Calculations with WC in SIESTA are used to find the pressure for which HfTiPb2O6 (P4/mmm) attains a lattice parameter c of 7.98 Å, to within 0.01 Å. The settings considered here are restricted to 0, 2, 4 and 8 GPa.

At 4 GPa, a value of 7.96 Å is obtained.

It is known that pressure usually shortens the lattice parameters. With the current value too low, the calculation was therefore repeated at 2 GPa, which yielded 7.98 Å. This lies within the tolerance, and the search was concluded after two runs.